The aim is to find the biaxial strain in the (0001) plane at which YAlO3 (R32) has a strain normal to the plane of 1.09 % (within 0.20 %), using r2SCAN calculations carried out with VASP. Runs are restricted to -2, -1, +1 and +2 %.

Starting at +2 %, the calculation yields -2.01 %.

It is known that a crystal that is stretched in a plane usually gets thinner across it. With the current value too low, -1 % is chosen next and yields 1.05 %.

With this value inside the tolerance, the search is complete.